The question here is which of 12 point defects in crystals that contain silicon has a substitution energy of 1.07 eV, within 0.10 eV. We calculate the substitution energy one candidate at a time, with PBEsol in the unnamed plane-wave code. Earlier calculations give the change in volume per atom of all candidates, collected in the following table.

| candidate | crystal structure | defect | change in volume (%) |
|---|---|---|---|
| Si3Sn | Cm | B-doped, cell of 24 atoms | -3.580 |
| ZnSiP2 | I-42d | Hg-doped, cell of 40 atoms | 1.098 |
| TiTa2Si2 | P4/mbm | Sb-doped, cell of 30 atoms | 2.229 |
| Pt2SiGe | Pmc2_1 | Sb-doped, cell of 32 atoms | 1.831 |
| ZrTiSi4 | Amm2 | Sb-doped, cell of 30 atoms | 2.247 |
| Co2PdPtSi4 | Pm | Ni-doped, cell of 32 atoms | 0.186 |
| Ta2Si | I4/mcm | Ni-doped, cell of 24 atoms | -0.446 |
| SiGeSn2 | P3m1 | In-doped, cell of 32 atoms | -0.201 |
| SiO2 | P3_221 | Be-doped, cell of 27 atoms | 2.680 |
| SiSn | Ama2 | As-doped, cell of 32 atoms | 0.434 |
| YRu2Si2 | I4/mmm | Ca-doped, cell of 25 atoms | 0.415 |
| WSiGe | I4mm | Al-doped, cell of 27 atoms | 0.502 |

Earlier results for point defects in crystals that contain silicon show that those with a larger change in volume per atom mostly have a higher substitution energy. This guides which candidate to try next.

1. The first candidate is Hg-doped ZnSiP2, and its substitution energy comes out at 0.94 eV.
2. That is too low, so we move to a crystal with a larger change in volume per atom: Sb-doped Pt2SiGe, at 1.831 %. It gives 1.09 eV.

This is the crystal we were looking for, and the search ends here.